Among 12 crystals of four elements, the task is to identify a crystal whose effective electron mass equals 0.28 mₑ within 0.03 mₑ. Each candidate in turn is calculated with GLLB-SC in GPAW 26.7.0. The crystal structures were not relaxed with the method used for the properties but, in a preceding step, with LDA.

The minimum direct gap of each candidate, known from earlier calculations, is listed in the table below.

```
candidate	minimum direct gap (eV)
MgPbTeSe (P3m1)	2.2
MgCd2HgTe4 (Pm)	1.3
Sc2ZnSiO6 (I4/m)	4.7
SrLi2GeS4 (I-42m)	3.7
Sc2AlGaO6 (P-6m2)	6.1
Zn5CdSe3S3 (Cm)	2.3
Be3CdSe3S (R3m)	4.2
Ba3SrTa2O9 (P-3m1)	6.3
BaSrZr2O6 (Fm-3m)	6.4
CsPbBr2F (P4/mmm)	3.0
Al3GaSbAs3 (Cm)	1.8
CdPbTeSe (P3m1)	1.7
```

For crystals of four elements, it is known from earlier results that the minimum direct gap and the effective electron mass mostly rise together: those with a larger minimum direct gap tend to have a larger effective electron mass. This served as a guide in choosing. As a starting point, Sc2ZnSiO6 is calculated, giving an effective electron mass of 1.44 mₑ. This is too high, so a crystal with a smaller minimum direct gap is tried next: MgCd2HgTe4, whose minimum direct gap is 1.3 eV. It gives 0.09 mₑ. A linear estimate from the two most recent results places the target near a minimum direct gap of 1.8 eV. Among the crystals left, Al3GaSbAs3, with 1.8 eV, is closest and yields 0.30 mₑ. This value meets the target within the tolerance, so this crystal is the one being looked for.